# Mean nearest-neighbour distance of GaIn2Te3 (C2/m) as a function of share of In replaced by Al

The aim is to find the share of In replaced by Al at which the mean nearest-neighbour distance of GaIn2Te3 (C2/m) reaches 2.975 Å, within 0.010 Å. This is determined by calculations with PET-OMat-S in UPET. Calculations are available only at the following settings: 0, 25, 50, 75 and 100 %.

An initial calculation at 0 % yields 3.066 Å. With the first run placed at the limit of the range and its value above the target, the choice of direction is fixed. The workflow proceeds to 25 %, for which the result is 2.979 Å. As this lies within the tolerance, the search terminates here.